Problem: which of 12 crystals that contain magnesium has a shear modulus of 56 GPa, within 2 GPa? We calculate the shear modulus one candidate at a time, with SevenNet-0 in SevenNet.

For each candidate, the volume per atom is known from earlier work. We list them here.

| candidate | structure | volume per atom (Å³) |
|---|---|---|
| MgZrNi2Sb2 | R3m | 19.168 |
| Cs3Mg3Br7Cl2 | C2/m | 33.086 |
| Mg4ZnCdO6 | P-3m1 | 10.384 |
| MgZn6CdS8 | P-42m | 21.298 |
| Mg2CdCu | Heusler | 18.300 |
| Mg4TeSe3 | P3m1 | 28.683 |
| MgZnCd3O5 | Cm | 15.006 |
| Mg10GeBi | C2 | 22.898 |
| MgTa2O6 | P-42_1m | 11.911 |
| MgZn2CdO4 | I-42m | 13.437 |
| Li2MgAg | P4/mmm | 18.122 |
| Mg2AlGaIn2O8 | Pm | 11.792 |

For crystals that contain magnesium, earlier results link the volume per atom to the shear modulus. A larger volume per atom mostly comes with a lower shear modulus. The search follows this trend.

We start with Mg4ZnCdO6. The calculation gives 68 GPa.

The last result lies above the target. We pick MgZn2CdO4, since its volume per atom of 13.437 Å³ is larger. Its result is 35 GPa.

A straight line through the last two results puts the target at a volume per atom of about 11.494 Å³. Of the remaining crystals, Mg2AlGaIn2O8 comes nearest, with 11.792 Å³. It gives 55 GPa.

The tolerance is met. We have found the crystal after three runs.